I searched for the strain along [0001] under uniaxial stress that gave GaIn3TeSe3 (P3m1) a minimum direct gap of 0.34 eV within 0.01 eV, calculating each setting with PBE+D3(BJ) in VASP 6.6.1. Only the settings -2, -1, 0, +1 and +2 % were available for runs, so I could not check anything in between.

My first run was at -2 %. It gave 0.20 eV.

The result from the first run, made at an end setting, was too low. Because no setting existed past that end, the search could only continue in one direction, and 0 % gave 0.34 eV.

The result was within the tolerance, which ended the search after two runs.